Finding the strain along [001] under uniaxial stress at which Ba2AgSbO6 (I4/m) reaches a target minimum direct gap

To locate the strain along [001] under uniaxial stress at which Ba2AgSbO6 (I4/m) attains a minimum direct gap of 0.98 eV within 0.01 eV, we performed PBEsol calculations in VASP 6.6.1 at several settings. Runs are available at -2.4, -1.2, 0, +1.2 and +2.4 % and at no other setting.

The first run, at +1.2 %, gives 0.96 eV. This value is too low, and since a single run does not show which way to go, a second run is made at -1.2 %. It gives 0.91 eV. Drawing a straight line through the two most recent results, we estimate that the target is reached near +2.2 %. We therefore run at +2.4 %, the closest available setting, and obtain 0.98 eV. That is close enough to the target, so the search stops at this point, having taken three runs.